### Which of the crystals of two elements has the wanted volume per atom

This entry looks for a volume per atom of 19.2 Å³, to within 0.8 Å³, among 8 crystals of two elements, calculating one candidate at a time with SCAN in VASP 6.6.1.

Known mean atomic mass for all candidates:

| candidate | structure | mean atomic mass (u) |
|---|---|---|
| SnO | Pmn2_1 | 67 |
| TlB | zinc blende | 108 |
| AlP | zinc blende | 29 |
| CoP | P4/mmm | 45 |
| TiTe | zinc blende | 88 |
| CdSe | wurtzite | 96 |
| MgO | WC type | 20 |
| TiO | CsCl type | 32 |

Within crystals of two elements, earlier results mostly pair a higher mean atomic mass with a larger volume per atom. The selection follows this. The search starts with TiTe, whose volume per atom comes out at 30.0 Å³. Too high. Next is TiO, which has a lower mean atomic mass (32 u), giving 9.1 Å³. The two most recent results, joined by a straight line, point to a mean atomic mass of roughly 59 u. SnO, with 67 u, is the nearest remaining candidate, and its calculation gave 19.9 Å³. That matches the target within tolerance, and the search ends with this crystal.